Finding the pressure that sets the volume per atom of V (bcc)

Worked exercise: using PBEsol in VASP, determine the pressure for which the volume per atom of V (bcc) equals 12.498 Å³ to within 0.030 Å³. It should be borne in mind that the computations are limited to 0, 2.5, 5, 7.5 and 10 GPa.

At 0 GPa the calculation gives 12.965 Å³. Our value is too high at this stage. Since pressure lowers the volume per atom, the next setting to try is 5 GPa, and it gives 12.653 Å³. The straight line through the last pair of points crosses the target at about 7.5 GPa, so the next run is at 7.5 GPa, the nearest setting. It yields 12.510 Å³. This lies within the tolerance, so we are finished after three runs.